# Search among crystals that contain tellurium for a crystal with a given effective electron mass

Which of 9 crystals that contain tellurium has an effective electron mass of 0.550 mₑ, within 0.010 mₑ? I calculate the effective electron mass candidate by candidate with PBE+rVV10L in VASP. For each candidate the band gap is available from earlier calculations and is listed here.

```json
[
  {"candidate": "CaTe (rock salt)", "band gap (eV)": 1.46},
  {"candidate": "SrTe (rock salt)", "band gap (eV)": 1.66},
  {"candidate": "WMoTe4 (P-6m2)", "band gap (eV)": 0.74},
  {"candidate": "PbTe (rock salt)", "band gap (eV)": 0.75},
  {"candidate": "WMoTe2S2 (P3m1)", "band gap (eV)": 0.52},
  {"candidate": "Mo2TeSeS2 (P3m1)", "band gap (eV)": 0.44},
  {"candidate": "WMoTe2Se2 (P3m1)", "band gap (eV)": 0.73},
  {"candidate": "WMoTe2Se2 (P-6m2)", "band gap (eV)": 0.46},
  {"candidate": "BaTe (rock salt)", "band gap (eV)": 1.49}
]
```

Earlier results for crystals that contain tellurium show that those with a larger band gap mostly have a smaller effective electron mass. I use this to guide the choice of the next candidate.

I start with SrTe. Its effective electron mass comes out as 0.344 mₑ. With the result below the target, I go to a smaller band gap and calculate PbTe (0.75 eV). It gives 0.130 mₑ. For PbTe, the value went the wrong way, contrary to the rule of thumb, so the band gap does not decide everything. I go on. Since the result falls short of the target, I choose WMoTe2Se2 (P-6m2), with a smaller band gap of 0.46 eV. It yields 0.679 mₑ. A straight line through the last two results puts the target at a band gap of about 0.53 eV. Among the remaining candidates, WMoTe2S2 comes nearest (0.52 eV). It gives 0.549 mₑ. This crystal is the one I was looking for, so the search ends here.